I was looking for one among 13 crystals that contain oxygen with a band gap of 2.1 eV, to within 0.2 eV. Each candidate was calculated in turn in Quantum ESPRESSO 7.5 using PBE+D2. All structures had been relaxed with PBE first, and the calculations here were done on those. The mean atomic mass of each candidate was already known and is listed below.

| candidate | mean atomic mass (u) |
|---|---|
| NaLiNb2O6 (R3) | 31.17 |
| Zn3TeO2 (Cmc2_1) | 59.29 |
| SiO2 (fluorite) | 20.03 |
| AlGaIn2O6 (R3) | 42.23 |
| KNbO3 (Amm2) | 36.00 |
| LiIO3 (P6_3) | 36.37 |
| SiO2 (Cc) | 20.03 |
| Zn6TeSO4 (Cm) | 51.33 |
| NbCuO3 (R-3c) | 40.89 |
| GaIn3O6 (R3) | 51.02 |
| Zn2CdO3 (Cm) | 48.53 |
| ZnCd4O5 (I4/mmm) | 59.50 |
| ScAlO3 (R3) | 23.99 |

Among crystals that contain oxygen, earlier results showed mean atomic mass and band gap mostly moving in opposite directions: a higher mean atomic mass usually meant a smaller band gap. This guided the choice.

I started with ScAlO3, which gave 4.4 eV. Too high, so I moved to a higher mean atomic mass and tried AlGaIn2O6, whose mean atomic mass is 42.23 u. The result was 1.9 eV. Since that was close enough to 2.1 eV, this crystal was the one sought.